## Which number of layers puts the electron affinity of PtO2 (CdI2 type) where we want it

The question is at which number of layers the electron affinity of PtO2 (CdI2 type) reaches 5.47 eV, within 0.01 eV. I answered it with r2SCAN+D3(BJ) calculations in GPAW 26.7.0. You can't pick an arbitrary value here. Runs are possible only at 1, 2, 3 and 4 layers.

A first calculation at 3 layers comes out at 5.43 eV. This falls short of the target. To find out which way to move, the next run is at 4 layers, and it comes out at 5.47 eV. The result is within the tolerance around the target, which ends the search after two runs.